Using PBEsol in VASP, the defect formation energy is calculated for candidates from a set of 10 copper vacancies in crystals that contain platinum, one after another, until one reaches 1.370 eV within 0.050 eV.

Earlier calculations give the maximum shift of a host atom of each candidate, as listed in the following table.

<table>
<tr><th>candidate</th><th>crystal structure</th><th>defect</th><th>max. shift of a host atom (Å)</th></tr>
<tr><td>CuPt</td><td>R-3m</td><td>Cu vacancy, cell of 31 atoms</td><td>0.03</td></tr>
<tr><td>Cu3Pt</td><td>Cu3Au type</td><td>Cu vacancy, cell of 31 atoms</td><td>0.04</td></tr>
<tr><td>Al3Cu3AgPt5</td><td>P2/m</td><td>Cu vacancy (next to 4 Al and 8 Pt), cell of 23 atoms</td><td>0.12</td></tr>
<tr><td>AlCuPt2</td><td>P4/mmm</td><td>Cu vacancy, cell of 31 atoms</td><td>0.06</td></tr>
<tr><td>Cu5Pt</td><td>Cmmm</td><td>Cu vacancy (site 2 of 3), cell of 35 atoms</td><td>0.05</td></tr>
<tr><td>Al8Cu3Pt</td><td>C222</td><td>Cu vacancy (site 2 of 3), cell of 35 atoms</td><td>0.07</td></tr>
<tr><td>NiCuPt</td><td>half-Heusler</td><td>Cu vacancy, cell of 23 atoms</td><td>0.67</td></tr>
<tr><td>Al3NiCuPt</td><td>I4/mmm</td><td>Cu vacancy, cell of 23 atoms</td><td>0.09</td></tr>
<tr><td>Cu6PtRh</td><td>P-6m2</td><td>Cu vacancy (site 2 of 2), cell of 23 atoms</td><td>0.09</td></tr>
<tr><td>Al2NiCuPt</td><td>P3m1</td><td>Cu vacancy, cell of 29 atoms</td><td>0.14</td></tr>
</table>

Earlier results for copper vacancies in crystals that contain platinum indicate that the maximum shift of a host atom and the defect formation energy mostly move in opposite directions. Candidates with a larger maximum shift of a host atom are therefore expected to have a lower defect formation energy.

The search begins with the Cu vacancy in Cu5Pt, and the calculation gives 1.297 eV. Because the last result is too low, the search moves to a crystal with a smaller maximum shift of a host atom, namely the Cu vacancy in CuPt (0.03 Å). The result is 1.327 eV. This crystal meets the target of 1.370 eV within the tolerance, and the search ends after two runs.